Reaching a target volume per atom for CdTe (rock salt) by varying the share of Te replaced by S

We look for the share of Te replaced by S that brings the volume per atom of CdTe (rock salt) to 26.491 Å³, with a tolerance of 0.400 Å³. The calculations use r2SCAN as implemented in VASP. The choice is restricted to the settings 0, 25, 50, 75 and 100 %, since runs are possible at these values only.

At 100 %, the starting point, the result is 20.343 Å³.

Next came 50 %, which gave 24.443 Å³. It was chosen because the first run, made at the outermost setting, had produced a value that was too low, leaving only the settings on one side.

From a linear estimate based on the last two runs, the target lies at about 25 %. Running at 25 %, the nearest available setting, yields 26.356 Å³.

This run meets the target. At 25 % we obtain 26.356 Å³, and the search ends after three runs.